**Search among crystals of three elements for a given band gap**

Which of 10 crystals of three elements has a band gap of 3.868 eV, within 0.100 eV? The band gap is calculated with B3PW91 in PySCF, one candidate at a time. All structures come from an earlier relaxation with PBEsol.

The table lists the known mean atomic mass of every candidate.

| candidate | structure | mean atomic mass (u) |
|---|---|---|
| HgPbSe2 | P3m1 | 141.43 |
| HfTiO4 | Cmmm | 48.39 |
| KNa2P | Heusler | 29.01 |
| B2PN | P3m1 | 16.65 |
| Zn2TeSe | P3m1 | 84.33 |
| ScAlN2 | P3m1 | 24.99 |
| Al3AsP2 | P3m1 | 36.30 |
| GaInP2 | P3m1 | 61.62 |
| Sc3PbB | Pm-3m | 70.58 |
| GaAlAs2 | P-4m2 | 61.64 |

The search is guided by a trend seen in earlier results for crystals of three elements: where the mean atomic mass is higher, the band gap is mostly smaller.

The calculation for ScAlN2 comes first and yields 4.951 eV. The result is too high. A crystal with a higher mean atomic mass follows, HfTiO4 at 48.39 u, and gives 3.871 eV. This crystal meets the target of 3.868 eV within the tolerance and is the one that was looked for.